The question for Al6P5N (P31m) is this: at which biaxial strain in the (0001) plane does its electronic permittivity come to 8.507, within 0.005? Calculations with PBEsol in VASP will tell us. The only settings at which we can run the calculation are -1.2, 0, +1.2 and +2.4 %.

We begin at 0 %, where the calculation yields 8.473.

That lies below the target. With only one run we do not yet know which way to move, so we add a run at -1.2 %, which yields 8.471.

That step moved away from the target, so the next run is at +1.2 %, on the other side, and it yields 8.506.

This meets the target of 8.507 within the tolerance, which brings the search to an end.